## Finding the biaxial strain in the (100) plane that gives GaInSb2 (Cm) a chosen strain normal to the plane

The goal is the biaxial strain in the (100) plane at which GaInSb2 (Cm) has a strain normal to the plane of -0.7 %, to within 0.1 %. Each run uses PBEsol in VASP 6.6.1. The available settings are -2.4, -1.2, +1.2 and +2.4 %. No others can be computed.

The first run, at -1.2 %, gives 0.7 %.

Current value: too high. Because a crystal that is stretched in a plane usually gets thinner across it, we move to +1.2 %. Result: -0.7 %.

Close enough to the target of -0.7 %. The search ends after two runs.